We are looking for a maximum zone-centre phonon frequency without LO shift of 168.3 cm⁻¹, within 8.0 cm⁻¹, among 13 crystals that contain zinc. The maximum zone-centre phonon frequency without LO shift is calculated for one crystal at a time, with PET-OMat-S in UPET.

From earlier calculations we already know the mean nearest-neighbour distance of every candidate:

| candidate | mean nearest-neighbour distance (Å) |
|---|---|
| Zn2Pb (cubic Laves) | 2.986 |
| VZnCu2S4 (I-4) | 2.276 |
| Zn3Cd3P4 (P-43m) | 2.573 |
| ZnAg2Au (Pmm2) | 2.848 |
| ZnAg (CsCl type) | 2.758 |
| Mg3Zn2Se2S3 (Cm) | 2.422 |
| Zn5NiCu4 (P4/mmm) | 2.573 |
| Mg14ZnIn (Amm2) | 3.119 |
| ZnPt (P4/mmm) | 2.690 |
| Mg3Zn3TeSe3S2 (P31m) | 2.464 |
| Zn2AsI (P3m1) | 2.613 |
| Sc2ZnIr (Heusler) | 2.839 |
| Zn3Te2Se (Imm2) | 2.555 |

To choose the next candidate, we use a trend from earlier results for crystals that contain zinc: where the mean nearest-neighbour distance is larger, the maximum zone-centre phonon frequency without LO shift is mostly lower.

1. As a first try we take Zn3Cd3P4. The calculated maximum zone-centre phonon frequency without LO shift is 343.7 cm⁻¹.
2. Too high a result points to a larger mean nearest-neighbour distance, and Zn2Pb, at 2.986 Å, is calculated next, yielding 157.7 cm⁻¹.
3. Since the result is too low, Sc2ZnIr comes next. Its mean nearest-neighbour distance of 2.839 Å is smaller. The calculation gives 249.8 cm⁻¹.
4. That's above the target. Next is ZnAg2Au, whose mean nearest-neighbour distance is larger at 2.848 Å, and it gives 172.5 cm⁻¹.

So this crystal is the one we were looking for.